Finding the pressure at which AlB7N8 (P-6m2) reaches a target density

The question addressed here is which pressure brings the density of AlB7N8 (P-6m2) to 2.36 g/cm³, to within 0.01 g/cm³, and it is answered by a series of PBE+D3(BJ) calculations with VASP 6.6.1. Only the settings 0, 1.5, 3 and 6 GPa are admissible in the runs, which means that the search proceeds over these values alone.

At 0 GPa, the starting point of the search, the result is 2.25 g/cm³. As the current result is too low and pressure raises the density, the search continues on the side this indicates, with 3 GPa. That run gives 2.43 g/cm³. A straight line through the last two runs reaches the target at about 1.8 GPa. The nearest available setting is 1.5 GPa, and there the calculation gives 2.36 g/cm³. The target of 2.36 g/cm³ is thus met within the tolerance, which concludes the search.